## How to pick, from crystals that contain zirconium, a crystal with a given density

Suppose we need a crystal with a density of 5.7 g/cm³, within 0.1 g/cm³, and we have 10 crystals that contain zirconium to choose from. The density is calculated with MACE-MPA-0 in MACE, one candidate at a time.

For each candidate the mean atomic mass is known in advance, as the following table shows.

```
candidate    structure  mean atomic mass (u)
Ba2ZrRuO6        Fm-3m                  56.3
LiZrSiAs        P4/nmm                  50.3
ZrHfGe2O8         C2/m                  45.2
Ba3ZrNb2O9       P-3m1                  55.5
Zr6TiTe2         P-62m                  94.5
ZrCrN2           P-3m1                  42.8
ZrNi3       Cu3Au type                  66.8
ZrNbPb2O6       P4/mmm                  69.5
Zr3GeO8           Amm2                  39.5
ZrAl            P4/mmm                  59.1
```

Earlier work on crystals that contain zirconium shows a trend that helps here, since a higher mean atomic mass tends to come with a higher density. Following this trend, we can pick the next candidate more sensibly.

Our first choice is Ba3ZrNb2O9. Its density turns out to be 6.3 g/cm³.

This is too high, so we next try a crystal with a lower mean atomic mass: ZrHfGe2O8, whose mean atomic mass is 45.2 u. It gives 6.6 g/cm³.

The result for ZrHfGe2O8 has moved away from the target, against our rule of thumb, which shows that the mean atomic mass is not all that matters. We continue the search from here. Since the result is too high, the next candidate should have a lower mean atomic mass. Zr3GeO8, at 39.5 u, gives 5.7 g/cm³.

With this result we have found the crystal we were after, and no further calculations are needed. In total, the search for 5.7 g/cm³ took three runs.